### Searching over the biaxial strain in the (100) plane for a target density in CoNi4Si10 (Immm)

This section shows how the biaxial strain in the (100) plane needed for a density of 5.01 g/cm³ in CoNi4Si10 (Immm) can be found by calculation. We accept a deviation of 0.01 g/cm³ and use PBEsol in VASP. The available settings are limited to -3, -2, -1 and 0 %, and the answer must be sought among these.

A first calculation is made at 0 %. The result is 4.95 g/cm³. Our result is too low, and we use what is known to decide the next step. As stretching a crystal usually lowers its density, the appropriate setting is −2 %. With it we obtain 5.06 g/cm³. A straight line through the last two results reaches the target at about −1.1 %. The nearest available setting is −1 %, which gives 5.01 g/cm³. With this result the target is met within the tolerance. In total the search required three runs.

To close this part, the runs are shown once more in a single table, in the order in which they were done.

| strain (%) | density (g/cm³) |
|---|---|
| 0 | 4.95 |
| −2 | 5.06 |
| −1 | 5.01 |